Calculations with HSE06@PBE in GPAW 26.7.0 determine at which pressure the band gap of Cd4Te2SeS (Pm) comes to 1.03 eV within 0.01 eV. A preceding relaxation with PBE provides the crystal structures used here. The available settings are limited to 0, 0.5, 1, 1.5 and 2 GPa.

Our starting point is 0 GPa, with a result of 1.00 eV.

Because the first run already sits at the end of the available range and its result is too low, the search continues on the one remaining side with 0.5 GPa, which yields 1.03 eV. This satisfies the tolerance, and the search concludes.